## Searching among crystals of space group Cm for a target volume per atom

The task is to find, among 10 crystals of space group Cm, one whose volume per atom is 25.598 Å³ to within 0.500 Å³. Each candidate is calculated in turn with PBE in VASP.

Here are the candidates together with their known mean atomic mass.

| candidate | mean atomic mass (u) |
|---|---|
| BaMg2Al2 | 47.98 |
| Ga2InP3 | 57.86 |
| Si2Ge2SnC | 55.36 |
| Y3ScO6 | 40.77 |
| MgZnAl4O8 | 23.26 |
| AlGa4Sb2P3 | 64.23 |
| Si3Ge5SnPb | 77.33 |
| Zr2HfGeO8 | 46.80 |
| Ni3Sn3Bi | 105.88 |
| Ba2SrTi3O9 | 43.32 |

Among crystals of space group Cm, a higher mean atomic mass has mostly gone with a larger volume per atom in earlier results. This tells us where to look first. The first candidate is Si2Ge2SnC, and its volume per atom comes out as 19.288 Å³. To bring the result up, we pick a crystal with a higher mean atomic mass, namely Si3Ge5SnPb at 77.33 u. The calculation gives 25.335 Å³. This result agrees with 25.598 Å³ within the tolerance, and the search ends with this crystal after two runs.